This entry documents a search among 13 crystals of three elements for a band gap of 0.90 eV (tolerance 0.10 eV), evaluating candidates individually with G0W0@LDA in ABINIT. All calculations start from structures previously relaxed with LDA. Listed below is the mean atomic mass of each candidate, which is known beforehand.

| candidate | structure | mean atomic mass (u) |
|---|---|---|
| CuSbI4 | P2/m | 115 |
| Cd3Te2Se | P3m1 | 112 |
| Al2InP3 | P3m1 | 44 |
| Ga2AsP | P-4m2 | 61 |
| NaICl2 | R-3m | 55 |
| CsICl2 | R-3m | 83 |
| BaTiO3 | Amm2 | 47 |
| Al2InSb3 | P3m1 | 89 |
| SrTiO3 | cubic perovskite | 37 |
| TiOF2 | P4/mmm | 25 |
| BaZrO3 | cubic perovskite | 55 |
| Al2InAs3 | P3m1 | 66 |
| ScInN2 | P4/mmm | 47 |

In earlier results for crystals of three elements, the band gap was mostly smaller when the mean atomic mass was higher. This tendency is used to select among the candidates.

The search starts with Al2InP3, which gives 1.89 eV. As the result exceeds the target, the next candidate should have a higher mean atomic mass. Ga2AsP, with 61 u, yields 1.73 eV. To bring the result down, a crystal with a higher mean atomic mass is chosen, namely CsICl2 at 83 u, and it yields 4.04 eV. The result for CsICl2 does not follow the rule of thumb and lies further from the target. The mean atomic mass alone is thus an incomplete guide. As the result exceeds the target, the next candidate should have a higher mean atomic mass. Cd3Te2Se, with 112 u, yields 0.95 eV. As the result falls within the tolerance, this crystal is the one the search was for.